## Finding the pressure that gives Al2Co4Si3Ge (Cm) a chosen density

The aim is to find the pressure at which Al2Co4Si3Ge (Cm) has a density of 5.977 g/cm³, within 0.020 g/cm³. Method: PET-OMat-S in UPET 0.3.1. The available settings are 0, 5, 10 and 15 GPa, and no others can be run.

The first run, at 15 GPa, gives 6.290 g/cm³. The value so far is too high. Since pressure raises the density, the next setting is 5 GPa. It gives 5.989 g/cm³. Close enough to the target. Search finished after two runs.